The question here is which of 12 films with (110) faces that contain nitrogen reaches a density of states near the Fermi level of 0.220 states/eV per atom, give or take 0.010 states/eV per atom. We calculated the density of states near the Fermi level one candidate at a time, using r2SCAN in VASP 6.6.1.

Earlier calculations give us the mean nearest-neighbour distance of each candidate, listed in the following table.

| candidate | crystal structure | film | mean nearest-neighbour distance (Å) |
|---|---|---|---|
| HfTiCN(110) | P4/mmm | 8.8 Å | 2.13 |
| ZrHf2CN2(110) | I4mm | 6.8 Å | 2.22 |
| TaNb2CN2(110) | I4mm | 6.6 Å | 2.13 |
| HfTiN2(110) | P4/mmm | 6.6 Å | 2.13 |
| SrCaN(110) | P2/m | 9.5 Å | 2.41 |
| ZrTiN2(110) | P4/mmm | 4.4 Å | 2.12 |
| Ti2VN3(110) | I4/mmm | 8.3 Å | 2.03 |
| Zr2AsN(110) | P4/mmm | 5.0 Å | 2.30 |
| Nb2Cr2CN(110) | P4mm | 4.3 Å | 2.06 |
| ZrTiCN(110) | P4/mmm | 9.0 Å | 2.15 |
| ZrTiNbN3(110) | I4mm | 6.6 Å | 2.11 |
| TiVCN(110) | P4/mmm | 6.2 Å | 2.03 |

Our choice was guided by earlier results for films with (110) faces that contain nitrogen, where those with a larger mean nearest-neighbour distance mostly have a lower density of states near the Fermi level. The first candidate is Ti2VN3(110), and its density of states near the Fermi level comes out as 0.485 states/eV per atom. The value is above the target, so we picked ZrHf2CN2(110), which has a larger mean nearest-neighbour distance (2.22 Å). Its result is 0.216 states/eV per atom. Since this is within the tolerance of the target, we can stop here.